The question now is at which share of Al replaced by Ga the volume per atom of AlBN2 (P3m1) reaches 8.361 Å³, to within 0.020 Å³. I answer it with PET-OMat-S calculations in UPET 0.3.1. My calculations are limited to the following settings: 0, 33.3, 66.7 and 100 %.

The first run, at 33.3 %, gives 8.503 Å³. So far the result is too high, but one point alone does not show the direction. At 0 % I obtain 8.360 Å³. That meets the target 8.361 Å³ within the tolerance, and I stop. An interpolation between the runs puts the exact value of 8.361 Å³ at about 0.2 %.